The question is at which biaxial strain in the (001) plane the density of Ti2Ag (I4/mmm) reaches 6.733 g/cm³, within 0.008 g/cm³. Calculations with PET-OMAD-S in UPET answer it. The calculations cover only the settings -1.5, 0, +1.5 and +3 %.

At -1.5 %, the first run gives 6.890 g/cm³. The result so far is too high. Since stretching a crystal usually lowers its density, the next setting is 0 %. It gives 6.820 g/cm³. A straight line through the last two runs reaches the target at about +1.9 %. The nearest setting available is +1.5 %. It gives 6.770 g/cm³. A linear estimate from the last two runs puts the target near +2.6 %. The closest available setting is +3 %, which gives 6.730 g/cm³. With this, the target is reached. Four runs were needed in total.